Here the task is to find the biaxial strain in the (010) plane that brings the density of ZrO2 (P2_1/c) to 5.90 g/cm³, with a tolerance of 0.01 g/cm³. The runs are done with rigid-ion Morse in LAMMPS. My calculations are limited to the following settings: -2.25, -1.5, -0.75 and 0 %.

The first run, at 0 %, gives 5.78 g/cm³.

The value so far is too low. Since stretching a crystal usually lowers its density, I move to -1.5 %, which gives 5.90 g/cm³. This is close enough to the target of 5.90 g/cm³, and the search ends after two runs.